# Searching among crystals that contain oxygen for a wanted band gap

Among 11 crystals that contain oxygen, one with a band gap of 1.5 eV is wanted. Results within 0.1 eV count as a match. The band gap comes from LDA calculations in Quantum ESPRESSO, done for one candidate after another. A relaxation with r2SCAN+D3(BJ) was done first. The calculations here use the resulting structures.

The mean atomic mass is already known for every candidate. It is listed in the table below.

| candidate | structure | mean atomic mass (u) |
|---|---|---|
| Zn2SO4 | P2/c | 32.40 |
| PtO2 | CdI2 type | 75.69 |
| ZnGa2GeO6 | P-6m2 | 37.34 |
| ZnCdH4O4 | P2/m | 24.58 |
| RuO4 | C2/c | 33.01 |
| Bi4Te3O3 | R3m | 126.67 |
| AsPO4 | Pnma | 28.32 |
| Li2TeO3 | Cmm2 | 31.58 |
| GaInO3 | Cmc2_1 | 46.51 |
| BaTl2O2 | R-3m | 115.62 |
| CrO3 | Ama2 | 25.00 |

We use a trend to guide the search. For crystals that contain oxygen, earlier results link a higher mean atomic mass to a smaller band gap in most cases. For the first run, I chose Bi4Te3O3. Its calculated band gap is 0.4 eV. This is too low. The next choice is PtO2, which has a lower mean atomic mass of 75.69 u. Its result is 1.2 eV. A linear estimate from the last two results gives a mean atomic mass of about 56.57 u. The closest remaining candidate is GaInO3, at 46.51 u. Its result is 1.6 eV. The target of 1.5 eV is met within the tolerance. The search over crystals took three runs.